Which of 8 crystals that contain fluorine has a refractive index of 1.58, within 0.01? I calculated the refractive index for one candidate at a time, using PBEsol in the unnamed code. Earlier calculations already give the minimum direct gap of every candidate. They are listed below.

| candidate | minimum direct gap (eV) |
|---|---|
| ThRb2F6 (P-62m) | 6.532 |
| SrF2 (P-62m) | 6.821 |
| ThCs2F6 (P-62m) | 6.461 |
| LuSc2F9 (Cmmm) | 5.587 |
| PbBrF (P4/nmm) | 2.464 |
| SrCa2F6 (P-3m1) | 7.211 |
| ThK2F6 (P-62m) | 6.645 |
| Cs2PtCl3F3 (Fmm2) | 2.009 |

Among crystals that contain fluorine, a larger minimum direct gap has mostly gone with a lower refractive index in earlier results. That guided the choice here. First candidate: PbBrF, giving 2.35. Above the target. SrCa2F6 has a larger minimum direct gap, 7.211 eV, and gives 1.52. The last two results give a linear estimate of about 6.868 eV for the minimum direct gap. Among the remaining candidates, SrF2 is nearest at 6.821 eV. It gives 1.57. That meets the target of 1.58, and the search stops after three runs.